A crystal with a minimum direct gap of 1.07 eV within 0.04 eV is sought among 10 crystals that contain palladium. The calculations, performed one candidate at a time, employ PBE in Quantum ESPRESSO.

Previously calculated values of the mean nearest-neighbour distance are available for all candidates and are reported in the table that follows.

| candidate | mean nearest-neighbour distance (Å) |
|---|---|
| Ba2NaLiPd2H6 (P-3m1) | 2.04 |
| ScTaPd2Ge2 (R3m) | 2.59 |
| LiPdClO6 (P312) | 1.80 |
| Li2PdH4 (I4/mmm) | 1.81 |
| Mg4PdO6 (R-3c) | 2.03 |
| ScTaPd2Pb2 (R3m) | 2.73 |
| Li2Pd4BiAsO8 (P4mm) | 2.00 |
| ScTaPd2Si2 (R3m) | 2.56 |
| ScTaPd2Sn2 (R3m) | 2.69 |
| Ba4PdO6 (R-3c) | 2.34 |

Earlier results for crystals that contain palladium show that those with a larger mean nearest-neighbour distance mostly have a smaller minimum direct gap. This tendency guides the choice of candidates.

1. For the first candidate, ScTaPd2Si2, the calculation yields 1.27 eV.
2. The value lies above the target. The next candidate, ScTaPd2Pb2, has a larger mean nearest-neighbour distance of 2.73 Å and gives 1.00 eV.
3. From a straight line through the last two results, a mean nearest-neighbour distance of about 2.69 Å is expected to meet the target. The remaining candidate nearest to this is ScTaPd2Sn2, at 2.69 Å, giving 1.09 eV.

Its result meets the target of 1.07 eV, so this is the crystal that was looked for.